Using PBE in VASP 6.6.1, we search for the biaxial strain in the (110) plane that brings the density of ScAlN2 (P4/mmm) to 4.09 g/cm³, accepting any result within 0.01 g/cm³. The calculations can be done at -2, -1, 0, +1 and +2 % and at no other settings.

The search begins at 0 %, with a result of 4.07 g/cm³.

Our current value was too low. Physics helps here: stretching a crystal usually lowers its density. That fixes the side of the next setting, -1 %, and the run there gave 4.12 g/cm³.

No available setting meets the tolerance. The neighbours -1 % and 0 % bracket the target of 4.09 g/cm³, yet both miss it. Of the two, 0 % comes closest with 4.07 g/cm³, and interpolating linearly between them puts the target near -0.4 %.